Worked exercise: from a list of 11 crystals of four elements, identify one with an effective hole mass of 0.39 mₑ, give or take 0.04 mₑ. The calculations use rev-vdW-DF2 in VASP and are done one by one. It should be borne in mind that the atomic positions and cell shapes come from a prior relaxation with r2SCAN. Earlier calculations have provided the minimum direct gap for every candidate. These are collected in the following table.

```
candidate   structure  minimum direct gap (eV)
YScInN3          I4mm                      0.7
Al2CuAsSe2      I-4m2                      0.7
MgZn5Te5S        P3m1                      0.6
SrCaTi2O6        I4mm                      1.9
BaHf2SnO6      P4/mmm                      3.0
Ga2InBN4         P3m1                      1.0
Ti2GaPt2Sb      I-42d                      0.7
Zn2CdHgS4         R3m                      0.5
Lu2ScAlO6        C2/m                      3.9
AlGa3InN5         R3m                      0.8
AlGa3InP5         R3m                      1.0
```

Earlier results for crystals of four elements show that those with a larger minimum direct gap mostly have a larger effective hole mass. We use this to guide the choice.

Take AlGa3InN5 first. Its calculated effective hole mass is 0.50 mₑ. The result is above the target. The next candidate should have a smaller minimum direct gap, and Zn2CdHgS4, at 0.5 eV, gives 0.28 mₑ. That is too low, so we turn to a crystal with a larger minimum direct gap: YScInN3, whose minimum direct gap is 0.7 eV. It gives 0.38 mₑ. With this result we have found the crystal sought, and the search ends.